# The density of ZrHfSi2 (P2_1/m) as a function of biaxial strain in the (001) plane: work so far

For ZrHfSi2 (P2_1/m), the task is to tune the biaxial strain in the (001) plane until the density is 7.863 g/cm³, within 0.007 g/cm³. Each setting is calculated with WC in SIESTA. Only the settings -0.5, 0, +0.5 and +1 % are available for runs.

The search begins at 0 %, with a result of 7.911 g/cm³. Our current value was too high. Physics helps here: stretching a crystal usually lowers its density. That fixes the side of the next setting, +1 %, and the run there gave 7.817 g/cm³. The last two runs define a straight line that crosses the target at about +0.51 %. At +0.5 %, the closest setting we can use, the result is 7.864 g/cm³. That result falls inside the tolerance, and the search ends after three runs.